The target is a mean nearest-neighbour distance of 2.2265 Å for PbO2 (rutile), to within 0.0010 Å. Runs with PW91 in SIESTA at different values of the strain along [001] under uniaxial stress are used to locate it. We were able to run the calculations at -3, -2, -1 and 0 %, and at no other settings.

A first calculation at −2 % gives a value of 2.2181 Å.

Because stretching a crystal usually moves its atoms apart, a result that is too low tells us which side of the range to try next. We therefore choose −1 % and obtain 2.2268 Å.

With 2.2268 Å at −1 %, the target of 2.2265 Å is reached within the tolerance after two runs.

If the runs are interpolated, 2.2265 Å itself corresponds to roughly −1.03 %.